## Search over share of Cd replaced by Pb for the density of CdHgSeS (P3m1)

Target: density of 6.757 g/cm³ for CdHgSeS (P3m1), within 0.010 g/cm³. Setting to vary: share of Cd replaced by Pb. Calculations with LDA in VASP. The available settings are 0, 33.3, 66.7 and 100 %. Nothing in between can be run.

First run at 66.7 %: 6.947 g/cm³.

Value too high so far. Direction unknown, so tried 0 %. Got 6.752 g/cm³.

This is within the tolerance of the target. The search ends.